The question here is at which biaxial strain in the (0001) plane the volume per atom of PbSbAsO6 (P312) reaches 13.998 Å³, within 0.020 Å³. We'll answer it with WC calculations in SIESTA 5.4.2. We can only run it at -1, 0, +1 and +2 %, so those are the settings to pick from.

At -1 %, the result is 13.873 Å³. We know that stretching a crystal usually gives it more volume. With the current value too low, the sensible next step is +1 %, and that gives 14.117 Å³. The linear estimate from the last two runs puts the target at about 0.0 %. At 0 %, the nearest option, we get 13.992 Å³. This result meets the target within the tolerance, and with three runs made, we're finished.